### Films that contain sulfur: selection by electron affinity

Among 13 films that contain sulfur, a crystal is sought whose electron affinity equals 5.057 eV, within 0.060 eV. Each candidate is calculated in turn with LDA in SIESTA 5.4.2. The crystal structures were relaxed beforehand with PBE.

Each candidate's band gap, from earlier calculations, appears in the table below.

| candidate | crystal structure | film | band gap (eV) |
|---|---|---|---|
| ZrSO(001) | P2_13 | 5.7 Å | 2.20 |
| Zn3Se2S(11-20) | P3m1 | 6.0 Å | 2.22 |
| Zn4CdS5(100) | I-4m2 | 5.9 Å | 2.12 |
| SnS2(001) | Fd-3m | 5.3 Å | 0.96 |
| CuBS2(110) | I-42d | 3.6 Å | 2.14 |
| Li3PSe2S2(100) | P-42_1m | 9.2 Å | 2.05 |
| NaS(11-20) | P6_3/mmc | 4.5 Å | 1.70 |
| AlInS3(11-20) | R3c | 12.7 Å | 1.31 |
| Zn3Cd2SeS4(11-20) | R3m | 4.0 Å | 2.62 |
| Pb6Te2SeS3(110) | P2/m | 7.6 Å | 0.67 |
| MgZn4S5(11-20) | R3m | 7.8 Å | 2.82 |
| Zn4SeS3(010) | Cm | 5.9 Å | 2.47 |
| OsS2(001) | Pa-3 | 11.3 Å | 0.33 |

Earlier results for films that contain sulfur show that those with a larger band gap mostly have a smaller electron affinity, and this guides the choice. The search starts with Zn4CdS5(100), whose electron affinity is found to be 3.941 eV. Since the result falls short of the target, the next candidate is SnS2(001), with a smaller band gap of 0.96 eV. Its result is 5.027 eV. Since its value falls within the tolerance, this crystal is the one sought.